Search over biaxial strain in the (100) plane for a target effective electron mass in Zr3HfO8 (Pmm2)

At which biaxial strain in the (100) plane does the effective electron mass of Zr3HfO8 (Pmm2) come to 0.809 mₑ, within 0.004 mₑ? This is determined by calculations with PBEsol in VASP. The available settings are limited to -2, -1, 0, +1 and +2 %, and no runs are possible in between.

The first run, at −1 %, gives 0.768 mₑ. The result lies below the target. A second run at +1 % is made to find the direction and yields 0.807 mₑ. This agrees with the target within tolerance, which ends the search.